**Screening crystals that contain oxygen for a target band gap**

Among 13 crystals that contain oxygen, a crystal with a band gap of 1.079 eV, within 0.200 eV, is sought. Each candidate is calculated in turn with LDA using GPAW. All structures were relaxed with HSE06 before these calculations. Each candidate is listed below with its mean atomic mass, which is already known.

```
candidate	structure	mean atomic mass (u)
Ca2ScTaO6	Fm-3m	40.21
Zn2SiSnO6	R3	37.35
SnO2	Fd-3m	50.24
CaAl2O4	P2_1/m	22.58
Ba4ZrHfTi2O12	I4/mmm	55.34
Ba3ZnN2O	P4/mmm	74.48
Ca2PbO4	I4/mmm	50.19
CdSnO3	R-3	55.82
Ba3HfTi2O9	P-3m1	55.35
SiO2	rutile	20.03
Ba3ZrTi2O9	P-3m1	49.53
LaY2Al3O9	Cm	36.11
Ba2ZrTiO6	P4/mmm	50.97
```

As a guide, earlier data on crystals that contain oxygen show that the band gap is mostly smaller for those whose mean atomic mass is higher.

First, Ca2ScTaO6 is calculated. Its band gap is 3.069 eV. This is above the target, so the next candidate has a higher mean atomic mass: CdSnO3, with a mean atomic mass of 55.82 u. It gives 1.081 eV. CdSnO3 meets the target with 1.081 eV, after two runs.